Matching a target lattice parameter c within a set of crystals of space group I4/mcm that contain oxygen

11 crystals of space group I4/mcm that contain oxygen are candidates. Goal: lattice parameter c 8.1775 Å within 0.0400 Å. The lattice parameter c of each is computed in turn with LDA in SIESTA. Known mean atomic mass for all candidates:

```
candidate  mean atomic mass (u)
MgSnO3                     38.2
SrBiNO2                    68.5
ScGaO3                     32.5
MgTiO3                     24.0
ScAlO3                     24.0
MgZrO3                     32.7
BaZrO3                     55.3
SrSbNO2                    51.1
SrSnO3                     50.9
MgHfO3                     50.2
SrTiO3                     36.7
```

Earlier results for crystals of space group I4/mcm that contain oxygen show that those with a higher mean atomic mass mostly have a larger lattice parameter c. This guides the choice of candidates.

Starting with MgSnO3, the calculation gives 7.8758 Å. That is too low. Next comes a crystal with a higher mean atomic mass: MgHfO3, at 50.2 u. It gives 7.8994 Å. The value is too low. SrSbNO2, with a higher mean atomic mass of 51.1 u, comes next and gives 8.0670 Å. Below target. BaZrO3, whose mean atomic mass is higher at 55.3 u, gives 8.3253 Å. No remaining candidate has a mean atomic mass between 51.1 u and 55.3 u, the range implied by the results so far and by the search rule. The search therefore ends without a match. Closest value: 8.0670 Å, for SrSbNO2.